## Pressure and the lattice parameter a of ZnSiN2 (P3m1)

This search looked for the pressure that brought the lattice parameter a of ZnSiN2 (P3m1) to 3.046 Å, within 0.002 Å, using PBE calculations in GPAW 26.7.0. Only 0, 1.5, 3, 4.5 and 6 GPa were available as settings for the runs.

A first run was made at 0 GPa, giving 3.076 Å. At this point the result was too high. It is known that pressure usually shortens the lattice parameters, so the search moved to 3 GPa. This gave 3.058 Å. From the last two runs, a linear estimate placed the target near 5.0 GPa. The closest setting that could be used was 4.5 GPa, where the value was 3.049 Å. The step had been in the right direction but too short. A run at 6 GPa, further along, gave 3.041 Å. No setting met the target. The target of 3.046 Å lay between the results for the neighbouring settings 4.5 GPa and 6 GPa, but neither result was within the tolerance. The closest was 4.5 GPa, with 3.049 Å. A straight line between the two results reaches the target at about 5.1 GPa.